The task is to find a share of Ga replaced by Al for GaBN2 (R3m). At that share of Ga replaced by Al, the volume per atom should be 8.57 Å³, within 0.02 Å³. Calculations with PBEsol in Quantum ESPRESSO answer this. The settings at which a calculation may be performed are restricted to 0, 33.3, 66.7 and 100 %.

The search begins at 33.3 %. There the value is 8.44 Å³. The value is too low. With one run, the direction is open. A second run at 0 % yields 8.58 Å³. The value is close enough to the target. No further runs are needed.